This page records a search for the biaxial strain in the (0001) plane that brings the density of GaInBi2 (R3m) to 7.236 g/cm³ (tolerance 0.010 g/cm³), using LDA as implemented in SIESTA. The available settings are limited to -1.6, -0.8, 0, +0.8 and +1.6 %.

At 0 %, the initial calculation yields 7.309 g/cm³. So far the value is too high. It is known that stretching a crystal usually lowers its density. The search therefore continues with +0.8 %, and the result is 7.235 g/cm³. This value meets the target within the tolerance, and the search is therefore complete.